Among 9 crystals that contain lutetium, we seek one whose band gap equals 1.051 eV within 0.200 eV. The band gap is computed with PBE0 in VASP, for a single candidate per run. Before these calculations, all structures were relaxed with PBEsol. Each candidate is listed below with its mean atomic mass, which is known in advance.

| candidate | mean atomic mass (u) |
|---|---|
| LuPtSb (half-Heusler) | 164 |
| LuTaO4 (I-4m2) | 70 |
| Lu2GaInO6 (R3) | 63 |
| LuPO4 (P6_222) | 45 |
| Lu3GaO6 (R3) | 69 |
| LuNbO4 (I4_1/amd) | 55 |
| LuYNi2Sb2 (P-4m2) | 104 |
| La2LuYO6 (P3m1) | 64 |
| LuNiP (half-Heusler) | 88 |

Earlier results for crystals that contain lutetium show that those with a higher mean atomic mass mostly have a smaller band gap. This guides the choice of the next candidate.

1. The first calculation, for Lu3GaO6, gives 6.667 eV.
2. We are above the target and go to a higher mean atomic mass: the calculation for LuYNi2Sb2, with a mean atomic mass of 104 u, yields 1.158 eV.

Hence this crystal is the one we set out to find, and the search ends.